The aim is to find, among 10 films that contain phosphorus, a crystal whose ionisation energy is 5.643 eV within 0.040 eV. Each candidate is calculated in turn with PBE+D3(BJ) in VASP 6.6.1. The calculations start from structures already relaxed with PBE. The table lists the band gap for each candidate, taken from earlier calculations.

| candidate | crystal structure | film | band gap (eV) |
|---|---|---|---|
| In3AsP2(100) | I-4m2 | 8.5 Å | 1.0 |
| Al2InP3(100) | Cmc2_1 | 17.9 Å | 1.7 |
| Al2InP2N(010) | – | 12 Å, N at the surface | 0.5 |
| AlGaPN(11-20) | R3m | 8.7 Å | 0.3 |
| Al4InAs2P3(010) | Cm | 4.0 Å | 2.0 |
| Al2AsP(11-20) | P3m1 | 9.9 Å | 1.7 |
| Al2GaInP4(010) | Cm | 9.9 Å | 1.1 |
| GaP(10-10) | wurtzite | 10.1 Å | 1.5 |
| Al2InSbP2(010) | – | 12 Å, Sb at the surface | 0.3 |
| Al3Ga2As3P2(100) | Imm2 | 8.0 Å | 1.2 |

The choice rests on earlier results for films that contain phosphorus, in which a larger band gap mostly comes with a higher ionisation energy.

1. Calculated first, AlGaPN(11-20) gives an ionisation energy of 4.637 eV.
2. Too low, so the search moves to a larger band gap. Al2InP3(100), at 1.7 eV, gives 5.619 eV.

It is therefore the crystal that was sought, and no further candidates need checking.